Calculations with PBEsol in VASP were used to find the biaxial strain in the (010) plane at which ScAl2GaN4 (Pm) has a mean nearest-neighbour distance of 1.9298 Å, within 0.0020 Å. No runs can be made at settings other than 0, +1.5, +3 and +4.5 %.

The search was started at +4.5 %, where 1.9597 Å was obtained. The run so far gave a value that is too high, and stretching a crystal usually moves its atoms apart. This points towards +1.5 %, which was run next and gave 1.9309 Å. The target of 1.9298 Å is met within the tolerance, so no further runs were needed.